Which of 9 films that contain zinc has an ionisation energy of 6.1 eV, within 0.1 eV? We calculate the ionisation energy for one candidate at a time with PBE in the unnamed plane-wave code.

Earlier calculations give the mean nearest-neighbour distance of each candidate, as listed below.

| candidate | crystal structure | film | mean nearest-neighbour distance (Å) |
|---|---|---|---|
| MgZn2O3(010) | – | 15 Å, Zn at the surface | 1.9591 |
| MgZnO2(11-20) | P3m1 | 8.2 Å | 1.9411 |
| Zn2CdO3(100) | Cmc2_1 | 5.1 Å | 1.9451 |
| Mg3Zn2O5(001) | Immm | 15.1 Å | 2.0923 |
| Zn2Cd2Hg2Te3Se3(010) | – | 9 Å, Se at the surface | 2.6251 |
| Zn3CdSe2S2(11-20) | P3m1 | 4.0 Å | 2.3451 |
| ZnCdHgTe3(010) | Imm2 | 6.9 Å | 2.7401 |
| MgZnCdO3(11-20) | P3m1 | 7.8 Å | 1.9540 |
| Mg2Zn8Te5S5(11-20) | – | 8 Å, Te at the surface | 2.3986 |

Among films that contain zinc, a larger mean nearest-neighbour distance mostly goes with a lower ionisation energy, according to earlier results. The search uses this to choose among the candidates. For the first candidate, Zn2Cd2Hg2Te3Se3(010), the calculation yields an ionisation energy of 5.4 eV. Since the value is too low, the next choice is MgZn2O3(010), with a smaller mean nearest-neighbour distance of 1.9591 Å. The calculation returns 6.1 eV. With this result, the crystal matches the target, and the search finishes.